Using PBEsol in FLEUR MaX-R8.1, we search for the strain along [110] under uniaxial stress that gives ScAl3N4 (Pm-3m) a minimum direct gap of 1.84 eV, within 0.01 eV. The choice is limited to 0, +1, +2 and +3 %, because runs were possible only at these settings.

The search begins at 0 %, and the result there is 1.96 eV. With the first run at the limit of the range and its value too high, only the settings on the far side were left to try. +2 % came next and gave 1.84 eV. The result lies close enough to 1.84 eV to count as a match, and the search stopped here.